Which of 12 crystals of space group P3m1 has a mean nearest-neighbour distance of 2.13 Å, within 0.03 Å? Calculations in MACE with MACE-MPA-0 answer this, one candidate after another.

The mean atomic mass of all candidates is already available. It is listed below.

```
candidate      mean atomic mass (u)
Sc2AlGaN4                        30
AlInB2N4                         27
NbCrW3N5                         77
AlGa5BiAs5                       80
TiCrC                            37
InCoCu                           79
ZrSi7C8                          24
Cd2Hg2TeS3                      106
BaSrCaMgGe2O8                    40
TaCrWN3                          76
NiIr2Mo2Si4                      83
TaGaN2                           70
```

Among crystals of space group P3m1, a higher mean atomic mass mostly goes with a larger mean nearest-neighbour distance. Earlier results show this. We use it to choose the next candidate.

AlGa5BiAs5 is the first candidate. It gives a mean nearest-neighbour distance of 2.50 Å.

This result is too high. A crystal with a lower mean atomic mass is tried next. That is BaSrCaMgGe2O8, with a mean atomic mass of 40 u. It gives 1.94 Å.

This result is too low. A crystal with a higher mean atomic mass is tried next. That is TaGaN2, with a mean atomic mass of 70 u. It gives 1.98 Å.

Since the result is too low, the next candidate has a higher mean atomic mass. It is NbCrW3N5, whose mean atomic mass is 77 u. The calculation gives 2.13 Å.

This is within the tolerance of the target. This crystal is the one we were looking for.